### Picking a crystal from crystals of space group Im-3m that contain magnesium by its Young's modulus

Among 9 crystals of space group Im-3m that contain magnesium, we look for one with a Young's modulus of 41 GPa, to within 2 GPa. Calculations use PET-MAD-S 1.6 in UPET 0.3.1, one candidate per run.

Earlier calculations give the following values of formation energy for the candidates:

\begin{tabular}{lr}
\hline
candidate & formation energy (eV/atom) \\
\hline
Mg4AgAu3 & -0.518 \\
Li3Mg5 & -0.040 \\
MgSc3Ag4 & -0.225 \\
Mg4Ag3Au & -0.332 \\
La4MgZn3 & -0.239 \\
LiMg7 & -0.011 \\
La4Mg3Zn & -0.153 \\
Li7Mg & -0.011 \\
Mg3ScAg4 & -0.200 \\
\hline
\end{tabular}

Among crystals of space group Im-3m that contain magnesium, a higher formation energy has mostly gone with a lower Young's modulus in earlier results, and this guides which candidate we try.

The calculation for Li7Mg, our first candidate, gives a Young's modulus of 14 GPa.

That's too low, so next is a crystal with a lower formation energy: MgSc3Ag4, at -0.225 eV/atom. It gives 78 GPa.

Drawing a straight line through the two latest results gives a formation energy of about -0.101 eV/atom. We take La4Mg3Zn, at -0.153 eV/atom the closest of those left, and get 40 GPa.

The value is within the tolerance, so the search ends with this crystal after three runs.